**Determination of the strain along [010] under uniaxial stress that yields a prescribed volume per atom in Si5Ge (Pmma)**

A sequence of runs with PBEsol in GPAW is carried out to identify the strain along [010] under uniaxial stress at which the volume per atom of Si5Ge (Pmma) equals 20.26 Å³ within 0.01 Å³. The settings considered here are restricted to -2.4, -1.6, -0.8 and 0 %.

The search is begun at 0 %, where 20.55 Å³ is found. It is known that stretching a crystal usually gives it more volume. With the current value too high, the calculation was therefore repeated at -1.6 %, which yielded 20.36 Å³. From a straight line through the two most recent results, the target is expected at about -2.44 %. The run is made at -2.4 %, the nearest available setting, and gives 20.26 Å³. With this value, the target of 20.26 Å³ is met within the tolerance, so the search was ended after three runs.